Our target is a volume per atom of 22.418 Å³ for SiGe3 (P-6m2), with a tolerance of 0.020 Å³. The setting we vary is the strain along [1-100] under uniaxial stress, and each run uses PBEsol in GPAW. The workflow can run calculations only at -1, 0, +1 and +2 %.

We start at -1 % and obtain 22.042 Å³. The current value is too low. Since stretching a crystal usually gives it more volume, the next setting has to lie on the side that corrects this, which is 0 %. It gives 22.162 Å³. A linear estimate based on the last two runs points to about +2.1 %. At +2 %, the closest setting available, we obtain 22.429 Å³. This meets the target within the tolerance, and the search is complete after three runs.